## Pressure and the shortest interatomic distance of BiOF (P4/nmm)

Calculations with PBEsol, performed in the unnamed code, are used to determine the pressure at which BiOF (P4/nmm) attains a shortest interatomic distance of 2.12 Å, within 0.01 Å. The setting can take only the values -1, 0, 15, 75 and 100 GPa, and no others are available for calculation.

Starting at 0 GPa, the calculation gives 2.27 Å. At this stage the result was too high. It is known that pressure usually brings the atoms closer together. Accordingly, the search moved to 75 GPa, where the calculated value was 2.12 Å. As this is within the tolerance of the target value, no further runs were made. The search required two runs.